Task: which of 8 crystals of space group R3 has a bulk modulus of 23.42 GPa, within 4.00 GPa? We calculate the bulk modulus with PBE in the unnamed plane-wave code, one candidate at a time. The table below shows the formation energy for each candidate. These values come from earlier calculations.

| candidate | formation energy (eV/atom) |
|---|---|
| ScAl3O6 | -3.0713 |
| ScGa3O6 | -2.2001 |
| Li3SI | -1.2817 |
| LaSc2AlO6 | -3.2525 |
| ScAl2InO6 | -2.7001 |
| Mg2TiSiO6 | -2.7890 |
| LaGaBi2O6 | -1.8122 |
| ScIn3O6 | -2.0077 |

Earlier results for crystals of space group R3 show a pattern. Those with a higher formation energy mostly have a lower bulk modulus. This guides our choice. First we calculate ScAl2InO6. Its bulk modulus is 173.58 GPa. The value is above the target. So the next crystal should have a higher formation energy. Li3SI has -1.2817 eV/atom, and it gives 25.70 GPa. This is the crystal we were looking for.